The search looks for the strain along [100] under uniaxial stress that brings the Fermi velocity of ZnPd (P4/mmm) to 10.55 ×10⁵ m/s within 0.06 ×10⁵ m/s, using PBEsol calculations in GPAW. Calculations can be run at -2, -1, 0, +1 and +2 % and at no other settings.

Starting at 0 %, the result is 10.85 ×10⁵ m/s. The result lies above the target, and a single run gives no direction. The run at +1 % gives 10.54 ×10⁵ m/s. With this result inside the tolerance, the search for 10.55 ×10⁵ m/s is complete. By interpolation, the setting for exactly 10.55 ×10⁵ m/s is about +0.97 %.